To find the share of Cs replaced by K that gives Cs2TaCl6 (Fm-3m) a lattice parameter a of 7.15 Å (within 0.02 Å), I ran CP2K with PBE at several settings. The calculations can only be done at 0, 25, 50, 75 and 100 %, so those are the values to pick from.

The first run, at 50 %, gave 7.37 Å.
The value was too high. With one point I didn't know the direction, so I tried 25 %. That gave 7.47 Å.
The result moved the wrong way. So the next run was at 75 %, on the other side. It gave 7.26 Å.
The value moved the right way but didn't get there. So I pushed on to 100 %, which gave 7.14 Å.
This lies within the tolerance of the target. The search took four runs.